Calculations at the MACE-MPA-0 level in MACE were used to locate the thickness of a film with (100) faces at which VMnSi4 (C2/m) attains a surface energy of 1.531 J/m², to within 0.001 J/m². Runs can be carried out only at 3.8, 7.5, 11.3 and 15.1 Å, with no intermediate settings.

A first calculation at 15.1 Å gives a value of 1.523 J/m². With the first run placed at one end of the range of settings and its result too low, all remaining candidates lie on a single side. Among them, 11.3 Å comes next, and it gives 1.532 J/m². This agrees with the target of 1.531 J/m² within the tolerance, and the search therefore ends here.